The aim is to find the biaxial strain in the (0001) plane at which the band gap of Mg4TeSeS2 (P3m1) reaches 1.81 eV, within 0.02 eV. Calculations with SCAN in GPAW 26.7.0 are used to answer this. The crystal structures were relaxed beforehand with a different method, PBE. Calculations are available only at the settings -4.5, -3, -1.5 and 0 %.

Starting at 0 %, the calculation produces 1.86 eV.

First run: extreme setting, value too high. Only the settings on one side remain, so -1.5 % comes next. Result: 1.75 eV.

Between the neighbouring settings -1.5 % and 0 %, the result passes the target of 1.81 eV, but neither setting gives a value within the tolerance. The closest result, 1.86 eV, belongs to 0 %. A linear estimate between the two puts the target at about -0.7 %.